## Tuning the mean nearest-neighbour distance of Si3SnC4 (Amm2) by strain along [001] under uniaxial stress

For Si3SnC4 (Amm2), we look for the strain along [001] under uniaxial stress that gives a mean nearest-neighbour distance of 1.9298 Å within 0.0005 Å, using GFN1-xTB calculations in tblite. Runs are possible only at 0, +1.5, +3 and +4.5 %, and the search therefore stays within this set.

We start at +1.5 % and obtain 1.9334 Å. So far the value is too high. We know that stretching a crystal usually moves its atoms apart. The next run therefore uses 0 % and returns 1.9301 Å. The value falls within the tolerance. We stop the search.